## Biaxial strain in the (001) plane as a means to set the density of GaCuTeSe (I2_12_12_1)

At which biaxial strain in the (001) plane does the density of GaCuTeSe (I2_12_12_1) reach 5.70 g/cm³, within 0.01 g/cm³? We answer this with PET-MAD-S 1.6 calculations in UPET 0.3.1. Calculations are available only at 0, +1, +2 and +3 %.

We begin at 0 % and obtain 5.74 g/cm³.

The current value is too high, and stretching a crystal usually lowers its density. The search therefore moves to +1 %, with 5.70 g/cm³. This meets the target of 5.70 g/cm³ within tolerance, ending the search after two runs.